Which thickness of a film with (11-20) faces gives Zn2Cd2SeS3 (R3m) the wanted minimum direct gap

The target was a minimum direct gap of 2.855 eV for Zn2Cd2SeS3 (R3m), within 0.020 eV, reached by varying the thickness of a film with (11-20) faces. The calculations used HSE06 in the unnamed code. Runs were possible only at 4, 6, 8 and 10 Å.

Run 1 was made at 10 Å and gave 2.679 eV.

An initial value below the target, obtained at the limit of the range, left settings on only one side to try. Next was 8 Å: 2.797 eV.

The result moved toward the target but fell short. A run further on, at 4 Å, gave 3.270 eV.

With the target between the values at 4 Å and 8 Å, the next setting was 6 Å. It returned 2.848 eV.

This was within the tolerance, and the search for 2.855 eV ended after four runs.